**Search over share of S replaced by Te for the lattice parameter b of InS (Pnnm)**

Target: lattice parameter b of InS (Pnnm) at 11.7575 Å ± 0.0500 Å. Variable: share of S replaced by Te. Method PBEsol, program unnamed. Runs are available only at 0, 25, 50, 75 and 100 %.

The first calculation, at 0 %, gives 10.6812 Å. Result of the first run is below the target. That run already sat at the limit of the range, so the search can only move one way. 25 % gives 10.9053 Å. Continue further, to 75 %: 11.4368 Å. The last step helped but did not reach the target, so 100 % is next. It gives 11.7453 Å. The result is close enough to 11.7575 Å. Search ends.